We seek the share of Ta replaced by V for which the calculated mean nearest-neighbour distance of Ta2NbN3 (P-62m) equals 2.0314 Å within 0.0060 Å. All runs use PET-OMat-S in UPET. The setting can take only the values 0, 25, 50, 75 and 100 %, and each run uses one of these.

The search starts at 75 %. The result there is 1.9934 Å. The value is below the target. Since a single point gives no direction, a second run follows at 25 %. It gives 2.0546 Å. The last two results, joined by a straight line, meet the target at about 44 %. At 50 %, the available setting closest to this, the result is 2.0354 Å. This is within the tolerance, so the search ends.